## Tuning the minimum direct gap of AlGaInN3 (Cm) by strain along [100] under uniaxial stress

The task is to determine the strain along [100] under uniaxial stress that brings the minimum direct gap of AlGaInN3 (Cm) to 1.181 eV, allowing a deviation of 0.010 eV. Each run is a PBE calculation in VASP. Consider only -2.4, -1.2, 0, +1.2 and +2.4 %, since runs at any other setting are not possible here.

At 0 %, the calculation yields 1.244 eV. Since the value is too high and one run does not fix the direction, a second point is taken at -1.2 %. It gives 1.309 eV. The line through the two most recent results meets the target at roughly +1.2 %. Rounded to an available setting, this is +1.2 %, giving 1.176 eV. This meets the target of 1.181 eV within the tolerance. The search ends after three runs.